For TiCu (P4/nmm), the pressure is varied until the Fermi velocity equals 3.94 ×10⁵ m/s within 0.01 ×10⁵ m/s. All runs use r2SCAN in the unnamed plane-wave code. No settings other than 0, 1.5, 3, 4.5 and 6 GPa are available for runs.

At 0 GPa, the first result is 3.83 ×10⁵ m/s. An extreme setting was used first and produced a result below the target. Only one side of the range is left to search. 3 GPa gave 3.91 ×10⁵ m/s. A straight line through the last two runs reaches the target at about 4.1 GPa. The nearest available setting, 4.5 GPa, gives 3.94 ×10⁵ m/s. This is within the tolerance of the target, and the search ends.